# Screening crystals that contain magnesium by formation energy

Among 10 crystals that contain magnesium, which one has a formation energy of -1.34 eV/atom (within 0.05 eV/atom)? We compute candidates singly with PBE in SIESTA 5.4.2.

Earlier calculations give the volume per atom of each candidate, as the following table lists.

\begin{tabular}{lrr}
\hline
candidate & structure & volume per atom (Å³) \\
\hline
SrMgCuBi2 & P3m1 & 30.018 \\
MgGe2O5 & P-1 & 10.732 \\
Mg2Hg2SeS3 & P3m1 & 26.406 \\
Y2MgSe4 & P-6m2 & 32.425 \\
MgSc2O4 & spinel & 12.307 \\
MgZn3O4 & Cm & 12.302 \\
MgAl2S4 & spinel & 19.452 \\
SrMgCuAs2 & P3m1 & 23.332 \\
Mg2ZnSe2S & I-4m2 & 25.051 \\
Mg2ZnGeO4 & P2/m & 10.946 \\
\hline
\end{tabular}

Earlier results on crystals that contain magnesium guide the search. In that group, crystals whose volume per atom is larger mostly have a higher formation energy.

First we compute Mg2Hg2SeS3 and find a formation energy of -0.82 eV/atom. That is too high, so we take a crystal with a smaller volume per atom: SrMgCuAs2, with 23.332 Å³. It gives -0.64 eV/atom. With SrMgCuAs2, the value moves the wrong way, which shows that the volume per atom is not the only factor. We keep searching. We need a smaller volume per atom and take MgAl2S4, with 19.452 Å³. It returns -1.32 eV/atom. This meets the target -1.34 eV/atom, so this crystal is the one we look for. The search ends after three runs.